Matching a target maximum zone-centre phonon frequency without LO shift within crystals of three elements

We search 10 crystals of three elements for a maximum zone-centre phonon frequency without LO shift of 369.14 cm⁻¹ within 20.00 cm⁻¹, computing one candidate at a time with MACE-MPA-0 in MACE 0.3.16. We start from known values. The next table gives the mean nearest-neighbour distance of each candidate from earlier work.

```
candidate,structure,mean nearest-neighbour distance (Å)
Hf3Cr2Al3,P6_3/mcm,2.6622
AlW4C3,P6_3/mmc,2.2118
BaZrS3,P6_3/mmc,2.7545
CrW2O9,Cmmm,1.8815
Hf3MoC4,Pm-3m,2.2870
MgZrN2,P3m1,2.1097
TiCoCu2,P4mm,2.4783
HfTi2C3,P-3m1,2.2129
ZnBe3O4,Amm2,1.6675
ZrTi7Si8,Pmmm,2.6046
```

Earlier results for crystals of three elements show that a larger mean nearest-neighbour distance mostly goes with a lower maximum zone-centre phonon frequency without LO shift. We use this to choose the next candidate.

The first candidate is BaZrS3, and its maximum zone-centre phonon frequency without LO shift comes out as 348.09 cm⁻¹.

To raise the value, you take ZrTi7Si8, with a smaller mean nearest-neighbour distance (2.6046 Å), and obtain 381.75 cm⁻¹.

The value is close enough to 369.14 cm⁻¹, so this crystal is the answer.